# Selecting from crystals that contain silicon by minimum direct gap

This section identifies which of 11 crystals that contain silicon has a minimum direct gap of 0.9 eV, within 0.1 eV. We calculated candidates one by one with PBE in the unnamed code.

The table below lists the formation energy of each candidate from earlier calculations.

| candidate | formation energy (eV/atom) |
|---|---|
| Lu2Si3N4O3 (P-42_1m) | -2.002 |
| SiGe (P2_1) | 0.020 |
| HfSi4C5 (P3m1) | -0.141 |
| RuSi (P2_13) | -0.635 |
| Si4GeSnN8 (Pm) | -0.564 |
| Si2SnC3 (Cm) | 0.207 |
| Zn2SiSnO6 (R3) | -1.759 |
| Si3PbC4 (P3m1) | 0.365 |
| Zr3SiO8 (Pmm2) | -2.998 |
| TiPtSi (half-Heusler) | -0.949 |
| ZrSi2N4 (Cc) | -1.039 |

The choice of candidates followed a trend from earlier results for crystals that contain silicon. In these, the minimum direct gap mostly falls as the formation energy rises.

We began with ZrSi2N4, which gives 2.0 eV.

To lower the result, we chose Si2SnC3, whose formation energy is higher (0.207 eV/atom). This gives 1.3 eV.

The result exceeds the target. Si3PbC4, with its higher formation energy of 0.365 eV/atom, gives 1.0 eV.

This crystal meets the target of 0.9 eV, and the search ends.